A search is made among 13 crystals that contain antimony for an effective electron mass of 0.286 mₑ, within 0.020 mₑ. One candidate at a time is calculated, with HSE06 in VASP 6.6.1. Relaxation of the structures was done earlier, with r2SCAN, a different method.

Values of minimum direct gap from earlier calculations are given for each candidate in the table below.

<table>
<tr><th>candidate</th><th>minimum direct gap (eV)</th></tr>
<tr><td>Al4SbAs2P (P-42m)</td><td>1.24</td></tr>
<tr><td>PtSbAs (P2_13)</td><td>0.82</td></tr>
<tr><td>Cs2BiSbO4 (C2)</td><td>3.31</td></tr>
<tr><td>Sr2Ca2BiSbO (I4mm)</td><td>1.53</td></tr>
<tr><td>Ag2BiSbO4 (C2)</td><td>2.06</td></tr>
<tr><td>Hf2AlPt2Sb (I-42d)</td><td>1.36</td></tr>
<tr><td>Ga4BSb2As3 (R3m)</td><td>0.42</td></tr>
<tr><td>Hf2InPt2Sb (I-42d)</td><td>1.20</td></tr>
<tr><td>Al6SbAs3P2 (P3m1)</td><td>1.19</td></tr>
<tr><td>BaHfSb2O8 (P-3m1)</td><td>4.30</td></tr>
<tr><td>Ga4SbAs2P (P-42m)</td><td>0.92</td></tr>
<tr><td>Na2BiSbO4 (C2)</td><td>2.03</td></tr>
<tr><td>K2BiSbO4 (C2)</td><td>2.69</td></tr>
</table>

The choice was guided by earlier results for crystals that contain antimony: where the minimum direct gap is larger, the effective electron mass is mostly larger as well.

PtSbAs is calculated first. Its effective electron mass comes out as 0.102 mₑ. The result is too low, so a crystal with a larger minimum direct gap is taken next: Sr2Ca2BiSbO, with 1.53 eV. It gives 0.213 mₑ. From a straight line through the two latest results, a minimum direct gap of about 2.00 eV is expected to meet the target. Na2BiSbO4, with 2.03 eV, is nearest among the remaining ones. Result: 0.382 mₑ. No crystal was found after three runs. A minimum direct gap between 1.53 eV and 2.03 eV is indicated by the results and by the rule that guided the search. No untried candidate lies in this interval. The nearest value obtained was 0.213 mₑ, for Sr2Ca2BiSbO.